The aim of this search is to find the biaxial strain in the (0001) plane at which the maximum zone-centre phonon frequency without LO shift of MoS2 (P6_3/mmc) reaches 464.62 cm⁻¹, within 0.90 cm⁻¹. Each setting is checked by a calculation with PBE+D3(BJ) in VASP. No runs can be made between the listed settings, which are 0, +1.2, +2.4 and +3.6 %.

The search begins at 0 %, where the calculation gives 469.46 cm⁻¹. With the starting setting at the edge of what is available and its result above the target, the search can only proceed in one direction. It moves to +2.4 %, where the calculation returns 458.32 cm⁻¹. Drawing a straight line through the two most recent results puts the target near +1.0 %, so the next run uses the closest available setting, +1.2 %, and obtains 464.23 cm⁻¹. The value is close enough to the target, and the workflow ends the search at this point.